### A screen of crystals that contain arsenic for a target density

This entry searches 12 crystals that contain arsenic for a density of 4.96 g/cm³. A deviation of 0.10 g/cm³ is accepted. Each candidate is calculated in turn with PBEsol in the unnamed plane-wave code.

The candidates and their known mean atomic masses are listed below.

| candidate | mean atomic mass (u) |
|---|---|
| GaIn3BiAs3 (Amm2) | 106.0 |
| Ga7Sb3As4 (R3m) | 82.4 |
| MgBeGe2As4 (I-4) | 59.8 |
| Al5As2P2N (R3m) | 36.1 |
| GaInAsP (Pmm2) | 72.6 |
| Ga6AsN5 (Cm) | 46.9 |
| InAs (wurtzite) | 94.9 |
| AlInSbAs (P3m1) | 84.6 |
| Lu2VAsO8 (I-4m2) | 50.3 |
| Al5AsP3N (Imm2) | 31.7 |
| La3Pd3As4 (I-43d) | 103.6 |
| In6SbAs2P3 (P31m) | 87.8 |

Among crystals that contain arsenic, a higher mean atomic mass mostly goes with a higher density. This rule comes from earlier results. It is used to pick the next candidate.

1. The first candidate is GaIn3BiAs3. Its density comes out as 6.05 g/cm³.
2. The value is too high. The search moves to a lower mean atomic mass. For AlInSbAs, with 84.6 u, the result is 4.92 g/cm³.

This crystal meets the target of 4.96 g/cm³. The search ends here.